We search 9 crystals of three elements for a band gap of 4.788 eV, within 0.200 eV, calculating one candidate at a time with GLLB-SC in GPAW. PBE+D3(BJ) supplies the relaxed structures on which these calculations rest.

For each candidate, the table gives the known mean atomic mass.

| candidate | structure | mean atomic mass (u) |
|---|---|---|
| Sb2TeSe2 | R-3m | 106 |
| CaZnBr4 | C2/m | 71 |
| HfBr2F2 | Cmmm | 75 |
| MoTeSe | P-3m1 | 101 |
| ZrHf3S8 | P-3m1 | 74 |
| BiSeCl | Pnma | 108 |
| ZrHfF8 | P2 | 42 |
| HfSeS | P3m1 | 97 |
| Sb4Se3S3 | Pm | 82 |

Earlier results for crystals of three elements show that those with a higher mean atomic mass mostly have a smaller band gap. We use this to guide the choice.

We start with Sb2TeSe2, whose band gap comes out at 0.489 eV.

The result falls short, so we pick ZrHf3S8, whose mean atomic mass is lower at 74 u. We obtain 1.730 eV.

Since the value lies below the target, we move to a lower mean atomic mass and take ZrHfF8, at 42 u. It yields 10.245 eV.

That is too high, so we turn to a crystal with a higher mean atomic mass: CaZnBr4, with 71 u. It gives 4.949 eV.

The result lies within the tolerance of the target, which makes this the crystal we seek.